Screening crystals of space group R-3m for a target minimum direct gap

We sought, among 10 crystals of space group R-3m, a crystal with a minimum direct gap of 0.629 eV to within 0.060 eV. Candidates were calculated one after another with PBEsol using the unnamed plane-wave code.

As a starting point, the table below lists the formation energy of each candidate as obtained in earlier calculations.

| candidate | formation energy (eV/atom) |
|---|---|
| AgAu3O2 | 0.04 |
| NaBiO2 | -1.32 |
| Cs3RbI2Br2 | -1.79 |
| Y4InN5 | -1.45 |
| K4CdP2 | -0.34 |
| RbBiO2 | -1.29 |
| GaInN2 | 0.06 |
| MgZn3C4N8 | -0.19 |
| ScGaIn2N4 | -0.42 |
| KBiO2 | -1.33 |

The choice of candidates was guided by earlier results for crystals of space group R-3m, in which a higher formation energy mostly goes with a smaller minimum direct gap. We began with Y4InN5, for which the minimum direct gap is 1.107 eV. Since the result is too high, RbBiO2, whose formation energy is higher at -1.29 eV/atom, was calculated next, giving 1.573 eV. Contrary to the rule of thumb, the result for RbBiO2 moved away from the target, indicating that the formation energy is not the only factor. As the result exceeds the target, we turned to a crystal with a higher formation energy, namely ScGaIn2N4 (-0.42 eV/atom), which yields 1.287 eV. The value lies above the target. The next candidate, GaInN2, has a higher formation energy of 0.06 eV/atom and gives 0.625 eV. The result lies within the tolerance, and this crystal is therefore the one sought.